# Search for a target elastic constant C33 among crystals of four elements

Which of 11 crystals of four elements has an elastic constant C33 of 334.3 GPa, to within 10.0 GPa? The elastic constant C33 is obtained candidate by candidate from MACE-MPA-0+D3(BJ) calculations in MACE.

Values of formation energy for the candidates, obtained in earlier calculations, are collected in the table below.

| candidate | formation energy (eV/atom) |
|---|---|
| MgSc2SiO6 (P-6m2) | -3.14 |
| NbAlSi2O8 (I-4m2) | -2.83 |
| ScAlBi2O6 (P-6m2) | -2.35 |
| Li2HgSiTe4 (I-42m) | -0.40 |
| AlGaCu2O4 (R-3m) | -1.85 |
| Ba2CaTi3O9 (P-3m1) | -3.31 |
| LaGaB2O6 (R3) | -2.76 |
| BiSbTeSe2 (R3m) | -0.29 |
| MgZn3CdTe5 (R3m) | -0.45 |
| Mg2SiGeN4 (I-4) | -1.04 |
| Sr2Ca2As2O (I4/mmm) | -1.65 |

In earlier work on crystals of four elements, crystals with a higher formation energy were mostly found to have a lower elastic constant C33. The search uses this tendency to select candidates. The initial calculation, for MgSc2SiO6, yields 267.0 GPa. Since the result is too low, Ba2CaTi3O9 is chosen next for its lower formation energy (-3.31 eV/atom). Its calculation yields 335.4 GPa. This crystal is therefore the one sought, and the search ends.